The goal here is to find the pressure at which CuPt3 (Pmmm) has a mean nearest-neighbour distance of 2.7019 Å, within 0.0020 Å. We answer this with MEAM, using LAMMPS. Keep in mind that the settings are fixed in advance. Only 0, 2.5, 5, 7.5 and 10 GPa can be used.

As a starting point, we take 10 GPa. The result is 2.6710 Å.
We know that pressure usually brings the atoms closer together. With the current value too low, this points to 7.5 GPa as the next setting, which gives 2.6805 Å.
A straight line through the last two runs reaches the target at about 1.9 GPa. The nearest available setting is 2.5 GPa, which gives 2.7007 Å.
With this result close enough to 2.7019 Å, the search ends after three runs.

For reference, the following table collects every run from this section in the order they were made.

\begin{tabular}{lr}
\hline
pressure (GPa) & mean nearest-neighbour distance (Å) \\
\hline
10 & 2.6710 \\
7.5 & 2.6805 \\
2.5 & 2.7007 \\
\hline
\end{tabular}